**Dependence of the in-plane stress of Al2In4SbAs5 (Cm) on biaxial strain in the (100) plane**

The question is which biaxial strain in the (100) plane gives Al2In4SbAs5 (Cm) an in-plane stress of -2.304 GPa, allowing 0.200 GPa. It is settled by PBEsol calculations in CP2K 2026.2. The data cover the settings -2, -1, +1 and +2 % and no others.

Starting at -1 % yields -1.149 GPa.

It is known that more stretching needs more tensile stress. With the current value too high, the next run uses -2 % and yields -2.277 GPa. The search is complete after two runs, since the result lies within the tolerance.